Task: among 12 crystals of four elements, find one whose minimum direct gap is 3.906 eV, within 0.200 eV. Candidates are computed one after another. We use r2SCAN+rVV10 in the unnamed code. The mean nearest-neighbour distances below are taken from earlier calculations, one per candidate.

```
candidate   structure  mean nearest-neighbour distance (Å)
CaZrAl2O6         R32                               1.9284
ThZrTiO6           Cm                               1.9953
La2ScInO6        C2/m                               2.1407
SiH9C3Cl       P2_1/m                               1.2195
La2ScAlO6        C2/m                               2.0203
ZrAl2PbO6         R32                               1.9679
La2ScGaO6        C2/m                               2.0652
La2ZrPbO6         R32                               2.1789
TiAlCoRu        F-43m                               2.5560
BaZrAl2O6         R32                               1.9909
SrZrAl2O6         R32                               1.9529
Pb6Te3SeS2       Pmmm                               3.1190
```

Among crystals of four elements, a larger mean nearest-neighbour distance mostly goes with a smaller minimum direct gap. Earlier results show this. We use it to pick the next candidate. The first calculation is for La2ZrPbO6. It yields 2.018 eV. The value is too low. We choose CaZrAl2O6, whose mean nearest-neighbour distance is smaller, at 1.9284 Å. It returns 4.264 eV. Draw a straight line through the last two points. It meets the target near a mean nearest-neighbour distance of 1.9683 Å. ZrAl2PbO6 is closest, at 1.9679 Å, and yields 3.042 eV. The value falls short of the target. We pick a smaller mean nearest-neighbour distance. SrZrAl2O6 has 1.9529 Å and yields 3.996 eV. This crystal meets the target of 3.906 eV. The search stops here.